Among 12 point defects in crystals that contain aluminium, one with a defect formation energy of 4.62 eV is sought. The tolerance is 0.30 eV. Candidates are calculated one after the other with PBEsol in Quantum ESPRESSO.

Earlier calculations give the outward shift of the neighbours of each candidate. The table lists them.

```
candidate,crystal structure,defect,mean outward shift of neighbours (Å)
AlGa4InN6,P3m1,"Ga vacancy (site 4 of 4), cell of 35 atoms",0.2
Al2In2PN3,Pm,"In vacancy (next to 2 N and 2 P), −2.4% biaxial strain in the (001) plane, cell of 31 atoms",-0.3
AlBN2,P3m1,"N vacancy (next to 1 Al and 3 B), cell of 35 atoms",0.1
Al2Cu,antifluorite,"Al vacancy, cell of 23 atoms",0.0
YScAl2N4,P2/m,"Al-on-Sc antisite, cell of 32 atoms",-0.1
Al3InN4,P3m1,"N vacancy (site 1 of 8), cell of 47 atoms",0.0
LaAlO3,Imma,"O vacancy (site 2 of 2), cell of 39 atoms",0.0
AlIn2N3,Cmc2_1,"In-on-Al antisite, cell of 36 atoms",0.2
AlCuRu,half-Heusler,"Ru vacancy, cell of 23 atoms",-0.8
AlIr,CsCl type,"Ir-on-Al antisite, cell of 32 atoms",0.0
AlBAsN,Cm,"Al-on-As antisite, −1.5% biaxial strain in the (10-10) plane, cell of 36 atoms",0.1
Al3Pd2,P-3m1,"Al-on-Pd antisite, cell of 30 atoms",0.1
```

Among point defects in crystals that contain aluminium, a larger outward shift of the neighbours mostly goes with a higher defect formation energy. Earlier results show this. The choice of candidate follows from it.

1. The first candidate is the Al-on-Sc antisite in YScAl2N4. Its defect formation energy comes out at 1.97 eV.
2. That is too low. The next candidate has a larger outward shift of the neighbours. It is the Ga vacancy in AlGa4InN6, with an outward shift of the neighbours of 0.2 Å. It gives 7.60 eV.
3. Too high. The next pick is the Al vacancy in Al2Cu, whose outward shift of the neighbours is smaller, at 0.0 Å. The result is 2.15 eV.
4. The result is below the target. So a crystal with a larger outward shift of the neighbours comes next: the N vacancy in AlBN2, at 0.1 Å. It yields 4.89 eV.

The match is found. The search ends here, after four runs.